## Adjusting the volume per atom of Si2Ge3Sn (Imm2) by varying the strain along [010] under uniaxial stress

We wish to determine the strain along [010] under uniaxial stress that brings the volume per atom of Si2Ge3Sn (Imm2) to 23.106 Å³, to within 0.020 Å³. The calculations are made in the unnamed code with PBEsol. It should be kept in mind that runs are possible at -3, -2, -1 and 0 % and at no other settings.

To begin with, we try 0 %, and the result is 23.384 Å³.

Our result is too high, and we use what is known to decide the next step. As stretching a crystal usually gives it more volume, the appropriate setting is -2 %. With it we obtain 23.109 Å³. This is within the tolerance of the target, so the search ends here after two runs.